On the pressure needed for a given volume per atom in LaSi (Pnma)

To find the pressure that brings the volume per atom of LaSi (Pnma) to 24.5 Å³ within 0.1 Å³, runs with PET-OMat-S in UPET 0.3.1 are made at several settings. Runs could be performed at 0, 1, 2, 3 and 4 GPa and at no other settings.

At 0 GPa, the first run yields 25.6 Å³. Here the value was too high, and pressure lowers the volume per atom. The next setting chosen on that basis was 1 GPa, giving 25.3 Å³. The last two runs, joined by a straight line, point to about 3.7 GPa. The closest available setting, 4 GPa, gives 24.3 Å³. On a straight line through the two latest results, the target falls at about 3.4 GPa, and the run at 3 GPa, the nearest available setting, gives 24.6 Å³. The result falls within the tolerance, which concluded the search.